Target: a volume per atom of 26.79 Å³ for Pb2SeS (Pmm2), within 0.07 Å³. Variable: strain along [010] under uniaxial stress. Method: PBEsol in GPAW 26.7.0. For this search, runs are limited to -3, -1.5, 0, +1.5 and +3 %.

The first run, at 0 %, gives 26.99 Å³.

The current value is too high. Since stretching a crystal usually gives it more volume, the next run moves to -1.5 %, which gives 26.66 Å³.

Between -1.5 % and 0 % there is no further setting, and the target of 26.79 Å³ lies between their two results. Neither result is within the tolerance. The best available result is 26.66 Å³ for -1.5 %. A straight line through both results crosses 26.79 Å³ at about -0.9 %.